## CdAu3 (Cu3Au type): steering its mean nearest-neighbour distance with the pressure

For CdAu3 (Cu3Au type), the goal is a mean nearest-neighbour distance of 2.863 Å, with a tolerance of 0.003 Å. The setting to vary is the pressure, and each run is a vdW-DF-C09 calculation in SIESTA 5.4.2. The available runs cover 0, 3, 6 and 12 GPa and nothing in between.

The search opens at 0 GPa, where the result is 2.930 Å. It is known that pressure usually brings the atoms closer together. With the current value too high, the search moves to 3 GPa and obtains 2.912 Å. The last two results, joined by a straight line, suggest about 11.2 GPa. At 12 GPa, the nearest setting on offer, the value is 2.865 Å. With the target reached within the tolerance, no further runs are needed. In total the search took three runs.